**Target volume per atom of TiS (NiAs type) via control of strain along [1-100] under uniaxial stress**

Objective: find the strain along [1-100] under uniaxial stress at which the volume per atom of TiS (NiAs type) reaches 14.36 Å³ within 0.01 Å³. Each run is an HSE06 calculation in the unnamed plane-wave code. Runs are available only at the following settings: -3.6, -2.4, -1.2 and 0 %.

Starting at −2.4 %, the result is 14.28 Å³.

As stretching a crystal usually gives it more volume, a value that is too low indicates on which side to continue. The next run uses −1.2 % and yields 14.36 Å³.

This meets the target within the tolerance, which concludes the search.